Target: a surface energy of 0.7 J/m², within 0.1 J/m², among 14 films with (100) faces that contain tin. Each candidate is calculated in turn using r2SCAN in the unnamed plane-wave code.

Below is the mean nearest-neighbour distance of each candidate, taken from earlier calculations.

```
candidate       crystal structure    film  mean nearest-neighbour distance (Å)
SnSiO4(100)               P-42_1m  11.3 Å                                 1.76
GeSn4Te5(100)                  I4   9.8 Å                                 2.88
Ca2SnO4(100)                 Pbam   5.7 Å                                 2.11
SnO2(100)                  rutile  12.1 Å                                 2.03
InSnBi(100)                  I4mm   7.2 Å                                 3.10
Ni3Sn(100)                   Pmmn   6.3 Å                                 2.53
Cd2SiSnP4(100)                I-4  14.4 Å                                 2.36
CdSn4Se5(100)                I4/m  14.0 Å                                 2.74
Ag2SnSeS2(100)             Cmc2_1  12.2 Å                                 2.44
Au9HgSn2(100)                  C2   4.4 Å                                 2.71
Sr2TiSnO6(100)               I4/m  11.3 Å                                 2.05
GeSn2C(100)                Pmn2_1   7.8 Å                                 2.27
NiAg2Sn(100)               Pmn2_1   6.8 Å                                 2.72
HfSnO4(100)                  Cmmm  10.2 Å                                 2.02
```

In films with (100) faces that contain tin, as earlier results show, a lower surface energy mostly accompanies a larger mean nearest-neighbour distance. The search uses this as a guide.

First comes Cd2SiSnP4(100). Its surface energy is 0.9 J/m².

The last result is too high, so a crystal with a larger mean nearest-neighbour distance comes next: Ni3Sn(100), at 2.53 Å. It gives 1.6 J/m².

Against the rule of thumb, Ni3Sn(100) lands further from the target. The mean nearest-neighbour distance alone does not decide the outcome, and the search goes on. As the value is above the target, InSnBi(100) is chosen next for its larger mean nearest-neighbour distance of 3.10 Å. It yields 0.2 J/m².

A linear estimate from the last two results places the target near a mean nearest-neighbour distance of 2.90 Å. The closest remaining candidate is GeSn4Te5(100), at 2.88 Å, which gives 0.2 J/m².

As the value is below the target, Au9HgSn2(100) is chosen next for its smaller mean nearest-neighbour distance of 2.71 Å. It yields 0.7 J/m².

This crystal is the one sought, and the search ends.